Goal: find, among 10 crystals of space group R3m that contain arsenic, a crystal whose density is 5.39 g/cm³ give or take 0.06 g/cm³. Method: PBEsol+D3, code: SIESTA 5.4.2, one crystal per run. The table below lists the mean atomic mass of each candidate, which is already known.

| candidate | mean atomic mass (u) |
|---|---|
| GaBAs2 | 58 |
| AlIn6As7 | 89 |
| In4SbAsP2 | 90 |
| AlGaIn2As4 | 78 |
| GaIn6As7 | 92 |
| AlTlAsP | 84 |
| Ga4SbAsP2 | 67 |
| AlInAsP | 62 |
| Al3In2As3P2 | 60 |
| Al4SbAsP2 | 46 |

A useful guide for crystals of space group R3m that contain arsenic: in earlier results, a higher mean atomic mass mostly came with a higher density. We choose candidates with this in mind.

The first candidate is GaIn6As7. Its density comes out as 5.55 g/cm³.

That is too high, so next we take a crystal with a lower mean atomic mass: AlIn6As7, whose mean atomic mass is 89 u. It gives 5.37 g/cm³.

This is within the tolerance, so the search ends with this crystal after two runs.